At which biaxial strain in the (001) plane does the elastic constant C12 of GaAlN2 (P4/mmm) come to 7.1 GPa, within 4.0 GPa? This was answered with PBEsol calculations in Quantum ESPRESSO. Runs were possible only at -2.4, -1.2, 0, +1.2 and +2.4 %.

The search started at 0 %, which gave 28.9 GPa. Since the result was too high and the direction was not yet known, a run at +2.4 % was added. It returned -8.4 GPa.

The last two results, joined by a straight line, pointed to about +1.4 %. The nearest setting was +1.2 %, which gave 8.5 GPa. This was within the tolerance, and the search for 7.1 GPa ended after three runs.